### Finding the biaxial strain in the (001) plane that gives In2HgSe4 (I-4) a chosen volume per atom

For In2HgSe4 (I-4), the task is to find the biaxial strain in the (001) plane at which the volume per atom equals 29.04 Å³ to within 0.04 Å³. The runs below are PET-MAD-S 1.6 calculations done in UPET. The runs can only be made at the following settings: -1.5, -0.75, 0, +0.75 and +1.5 %.

The first run, at 0 %, gives 29.41 Å³. At this point the value is too high. It is known that stretching a crystal usually gives it more volume, so the search moves to -0.75 %. The result there is 29.24 Å³.

A straight line through the last two runs reaches the target at about -1.63 %. The nearest available setting is -1.5 %, which gives 29.05 Å³. Since this is close enough to 29.04 Å³, the search is complete.

The following table shows each of the runs described above, in chronological order.

```
strain (%)  volume per atom (Å³)
0                          29.41
-0.75                      29.24
-1.5                       29.05
```